For 14 crystals of space group Pm, PBEsol calculations in the unnamed plane-wave code determine the mean nearest-neighbour distance one crystal at a time until one matches 2.419 Å within 0.030 Å.

The following table gives the known mean atomic mass for all candidates.

```
candidate     mean atomic mass (u)
Al2GaIn2B3P8                    40
AlGaAsP                         51
ZrSi4GeN8                       28
GdY3Ga4O12                      45
AlGa3SbAsP2                     62
Ti3CoNi4Si4                     46
VPdSiGe                         65
ZrHf2TiSi4                      76
Si5SnN8                         27
Ti2Pt2Si3Ge                     80
Al2Ga4Sb3N3                     62
AlGaBN3                         25
Ta3NiSi4                        89
Co2CuAg2Ir7                    145
```

In earlier results, crystals of space group Pm whose mean atomic mass is higher mostly show a mean nearest-neighbour distance that is larger. The choice of candidates relies on this.

We start with Ti3CoNi4Si4, whose mean nearest-neighbour distance comes out as 2.333 Å.

That is too low, so the next candidate has a higher mean atomic mass: AlGaAsP, at 51 u. It gives 2.384 Å.

Since the value is too low, we move to a higher mean atomic mass and calculate Al2Ga4Sb3N3 (62 u), which yields 2.182 Å.

The rule of thumb fails for Al2Ga4Sb3N3, whose result moves away from the target. Other factors besides the mean atomic mass matter. To raise the value, the next candidate is Ta3NiSi4, with a higher mean atomic mass of 89 u. It gives 2.400 Å.

This crystal reaches the target of 2.419 Å within the tolerance, and the search stops.